**Pressure and the volume per atom of MoSi2 (I4/mmm)**

At which pressure does the volume per atom of MoSi2 (I4/mmm) reach 12.839 Å³, within 0.040 Å³? Calculations with r2SCAN in GPAW 26.7.0 answer this. Only the settings 0, 4, 8 and 12 GPa are available for runs.

At 0 GPa, the first run yields 13.421 Å³. The value so far is too high. It is known that pressure lowers the volume per atom. The next run therefore used 4 GPa and gave 13.184 Å³.

A straight line through the last two runs reaches the target at about 9.8 GPa. The nearest available setting is 8 GPa. It gives 12.966 Å³. The last two runs suggest, on a straight line, about 10.3 GPa. So the next run is at 12 GPa, the nearest setting. It gives 12.767 Å³. Two neighbouring settings, 8 GPa and 12 GPa, bracket the target of 12.839 Å³. Their results both fall outside the tolerance. No other settings lie between them. The best is 12 GPa, with 12.767 Å³. Interpolating in a straight line gives about 10.6 GPa.